## Which of the crystals of space group C2/m has the band gap I was after

To find which of 9 crystals of space group C2/m reaches a band gap of 2.402 eV (within 0.090 eV), I ran RPBE in SIESTA on one candidate after another. The structures were relaxed beforehand with PBEsol, not with the method used for these values. The mean atomic mass is already known for every candidate, as listed below.

| candidate | mean atomic mass (u) |
|---|---|
| WMoSi4 | 65 |
| Ga2O3 | 37 |
| LiCrO2 | 23 |
| NaCrO2 | 27 |
| Ni4Pt | 86 |
| Al4SiO8 | 20 |
| KCrO2 | 31 |
| CrAuO2 | 70 |
| Cu2PtRh | 106 |

Among crystals of space group C2/m, a higher mean atomic mass has mostly gone with a smaller band gap in earlier results. I relied on that when picking candidates. I began with Cu2PtRh. Its band gap comes out at 0.000 eV. The value is too low, so WMoSi4 is tried next for its lower mean atomic mass of 65 u. It gives 0.000 eV. That is too low. The next candidate has a lower mean atomic mass. It is Al4SiO8, at 20 u, and it gives 4.721 eV. A linear estimate from the last two results gives a mean atomic mass of roughly 42 u, so I went with Ga2O3 (37 u), the closest left, and got 2.362 eV. So this is the crystal I was looking for.